For W3MoSi8 (C2/m), which pressure gives a density of 8.905 g/cm³? A result within 0.020 g/cm³ counts. We find out with optB88-vdW in VASP. Pick from 0, 2, 4 and 8 GPa. Those are the only settings we can run.

The first try is at 2 GPa, and it gives 8.826 g/cm³. The last value was too low. Since pressure raises the density, the right move is toward 4 GPa. The result there is 8.907 g/cm³. The search ends here, after two runs, since this result meets the target within the tolerance. An interpolation between the runs puts exactly 8.905 g/cm³ at roughly 3.95 GPa.